### Finding a target band gap among crystals that contain tin

Our goal is a band gap of 1.5 eV, within 0.1 eV, and the candidates are 13 crystals that contain tin. Each is calculated separately with PBEsol+D3 using GPAW 26.7.0. The structures used here were not relaxed with the same method but had been relaxed beforehand with r2SCAN.

The mean atomic mass is already known for every candidate, and the table below lists it.

| candidate | structure | mean atomic mass (u) |
|---|---|---|
| ZnBeSn2As4 | I-4 | 76 |
| SnO2 | rutile | 50 |
| BaCuSn3 | I4mm | 111 |
| SnO2 | P3_221 | 50 |
| CdSnO3 | R32 | 56 |
| Si4SnC | Imm2 | 41 |
| SiGeSn2O8 | Pmmm | 39 |
| Ga8GeSnO16 | P-1 | 39 |
| Si2GeSnC2 | Imm2 | 45 |
| BeHgSn2As4 | I-4 | 93 |
| Hg2GeSnAs4 | I-4 | 112 |
| GeSnO4 | P321 | 43 |
| BeCuSn2As4 | I-4 | 76 |

Since earlier results for crystals that contain tin show that a higher mean atomic mass mostly goes with a smaller band gap, the mean atomic mass of each candidate serves as a guide in choosing which one to try.

Taking Si2GeSnC2 first, we obtain 0.0 eV. Since the value lies below the target, we turn to a crystal with a lower mean atomic mass, namely SiGeSn2O8 with 39 u, and obtain 1.5 eV. With that, the search is over, since this crystal matches the target within the tolerance after two runs.